# Which biaxial strain in the (110) plane gives BaF2 (fluorite) the wanted volume per atom

The target was a volume per atom of 20.85 Å³ for BaF2 (fluorite), within 0.03 Å³, reached by varying the biaxial strain in the (110) plane. The calculations used MACE-MPA-0 in MACE. Runs were possible only at -3, -2, -1 and 0 %.

The first run, at -1 %, gave 20.64 Å³.

The value so far was too low. Since stretching a crystal usually gives it more volume, the next run used 0 %, which gave 20.85 Å³.

The tolerance was met at this point, and the search for 20.85 Å³ was complete.